The task is to find, among 10 crystals of space group P3m1 that contain tin, a crystal whose density of states near the Fermi level is 0.45 states/eV per atom, to within 0.01 states/eV per atom. Each candidate is calculated in turn with LDA in GPAW. The crystal structures were relaxed beforehand with PBE, a different method from the one used for these values.

Each candidate's mean atomic mass is known in advance. The values are as follows.

```
candidate   mean atomic mass (u)
SnGeSiC                    57.86
ZnInNiSn                   89.40
Hf3GeSnC3                  95.36
SnPbBi2                   185.97
Si5Sn3                     62.07
GeSn2C                     80.52
Si3Ge4Sn                   61.69
Ge5Sn                      80.31
CoCu2AuSn4                107.23
Si3GeSn2C4                 44.23
```

The choice is guided by earlier results for crystals of space group P3m1 that contain tin. In these, a higher mean atomic mass mostly comes with a higher density of states near the Fermi level. For the first candidate, Hf3GeSnC3, the density of states near the Fermi level is 0.29 states/eV per atom. That is too low, so the next candidate should have a higher mean atomic mass: CoCu2AuSn4, at 107.23 u. It gives 0.45 states/eV per atom. This crystal therefore meets the target, and the search stops after two runs.